Among 11 crystals of the CdI2 type, a crystal is sought whose minimum optical phonon frequency equals 306.9 cm⁻¹, within 8.0 cm⁻¹. Each candidate is calculated in turn with rVV10 in the unnamed code.

Known from earlier calculations, the mean nearest-neighbour distance of the candidates is as follows.

```
candidate  mean nearest-neighbour distance (Å)
SiO2                                    1.8136
SiS2                                    2.3362
NiSe2                                   2.4339
TiTe2                                   2.8007
SiSe2                                   2.5105
HfO2                                    2.1240
PtS2                                    2.4335
PtSe2                                   2.5723
TaO2                                    2.0962
SnS2                                    2.6241
SiTe2                                   2.7694
```

Guided by earlier results for crystals of the CdI2 type, in which a larger mean nearest-neighbour distance mostly came with a lower minimum optical phonon frequency, the search picks its candidates accordingly. The search starts with TiTe2, whose minimum optical phonon frequency is found to be 94.9 cm⁻¹. A smaller mean nearest-neighbour distance is needed after this low result, and SiS2, at 2.3362 Å, is calculated next, giving 221.8 cm⁻¹. From a straight line through the two latest points, a mean nearest-neighbour distance of about 2.0247 Å is expected to meet the target. Next comes TaO2, whose mean nearest-neighbour distance of 2.0962 Å is the closest available, with a result of 304.7 cm⁻¹. In total three runs were needed to find the crystal that was looked for.